This memo tracks a search through 13 crystals that contain manganese for a density of 8.326 g/cm³, within 0.300 g/cm³. Each candidate is run separately with PBEsol in VASP. For reference, the known values of mean atomic mass are:

| candidate | mean atomic mass (u) |
|---|---|
| MnCrGa (I4mm) | 58.9 |
| Mn2Ni3Pt3 (P4mm) | 108.9 |
| MnCr2Se4 (C2/m) | 67.8 |
| MnFeB2 (P2_1/m) | 33.1 |
| ZrMnC (I-4m2) | 52.7 |
| MnCdS2 (R3m) | 57.9 |
| MnNiPd2 (Pmm2) | 81.6 |
| Mn2Fe3Ni7 (Fmmm) | 57.4 |
| MgMnF4 (Cmmm) | 25.9 |
| MnCoNi6 (Pmm2) | 58.3 |
| MnCo2Pd5 (Cmmm) | 88.1 |
| VMnBe (Ama2) | 38.3 |
| Mn5Co4Pd (P4/m) | 61.7 |

For crystals that contain manganese, earlier results point to a trend: the mean atomic mass and the density mostly rise together. So a higher mean atomic mass suggests a higher density, and we pick accordingly.

Starting with MgMnF4, we get a density of 3.592 g/cm³. Too low. Next is Mn5Co4Pd, whose mean atomic mass is higher at 61.7 u, and it gives 8.700 g/cm³. The straight line through the two most recent results hits the target at about 59.1 u in mean atomic mass. Nearest remaining is MnCrGa, at 58.9 u, giving 8.391 g/cm³. This crystal fits the requirement, which wraps up the search after three runs.